Share of K replaced by Rb needed for a chosen lattice parameter c in KNbO3 (R3m)

Question: at which share of K replaced by Rb does the lattice parameter c of KNbO3 (R3m) reach 7.1105 Å, within 0.0050 Å? We answer this with SevenNet-0+D3(BJ) calculations in SevenNet 0.13.0. Runs are only possible at 0, 33.3, 66.7 and 100 %.

Starting point: 0 %. This gives 7.0452 Å. Run one sat at the edge of the available settings. The value it gave was too low. So the search can only move one way from here. Next up is 66.7 %, which gives 7.1072 Å. This value is close enough to the target of 7.1105 Å. The search took two runs.